# Control of the uniaxial stress of Si2Ge (P-3m1) by strain along [1-100] under uniaxial stress

This search seeks the strain along [1-100] under uniaxial stress at which the uniaxial stress of Si2Ge (P-3m1) equals -4.1 GPa within 0.4 GPa, computed with rSCAN in GPAW. The accessible settings are restricted to -2.4, -1.2, +1.2 and +2.4 %.

We begin at -1.2 % and obtain -2.0 GPa.

With the value too high, the next step follows from physics: more stretching needs more tensile stress. Hence -2.4 %, giving -4.0 GPa. This is within tolerance, and the search ends.